At which biaxial strain in the (0001) plane does the mean nearest-neighbour distance of HfMo2N3 (P-6m2) come to 2.1765 Å, to within 0.0020 Å? Calculations with PBEsol in VASP 6.6.1 are used to find out. Only the settings -2.4, -1.2, 0, +1.2 and +2.4 % can be run.

The first run, at 0 %, gives 2.1900 Å. The current result is too high. Since stretching a crystal usually moves its atoms apart, the next run uses −2.4 %, on the side this indicates. It gives 2.1657 Å. A straight line through the last two runs reaches the target at about −1.3 %. The nearest available setting is −1.2 %, which gives 2.1776 Å. The result is within the tolerance, so no further runs are needed. Total: three runs.